**Finding a chosen work function among films with (0001) faces**

Here the question is which of 10 films with (0001) faces gives a work function of 2.8 eV. A deviation of 0.1 eV is allowed. The work function is calculated candidate by candidate, using PBE in Quantum ESPRESSO 7.5.

For each candidate, the mean nearest-neighbour distance has already been calculated. The values are collected below.

| candidate | crystal structure | film | mean nearest-neighbour distance (Å) |
|---|---|---|---|
| Au(0001) | hcp | 7.3 Å | 2.92 |
| Ca2La(0001) | – | 9 Å, Ca at the surface | 3.77 |
| WMo3(0001) | R-3m | 5.5 Å | 2.53 |
| Hf(0001) | hcp | 22.7 Å | 3.07 |
| NbC(0001) | – | 9 Å, Nb at the surface | 2.10 |
| Zn(0001) | hcp | 12.4 Å | 2.63 |
| TaWSi4(0001) | – | 9 Å, W at the surface | 2.55 |
| Sn3N4(0001) | P6_3/m | 5.2 Å | 2.03 |
| La(0001) | P6_3/mmc | 21.2 Å | 3.65 |
| Co(0001) | hcp | 12.1 Å | 2.44 |

Among films with (0001) faces, a larger mean nearest-neighbour distance mostly goes with a smaller work function. Earlier results show this. We use it to pick the next candidate.

NbC(0001) is calculated first. The result is 3.5 eV. The result is above the target. A crystal with a larger mean nearest-neighbour distance is needed. TaWSi4(0001) has a mean nearest-neighbour distance of 2.55 Å, and it gives 4.6 eV. TaWSi4(0001) shows the limits of the guide. Its result is further from the target. The mean nearest-neighbour distance does not explain everything. The search goes on. To bring the value down, Ca2La(0001) is chosen for its larger mean nearest-neighbour distance of 3.77 Å. It yields 2.8 eV. This crystal meets the target of 2.8 eV. The search is complete.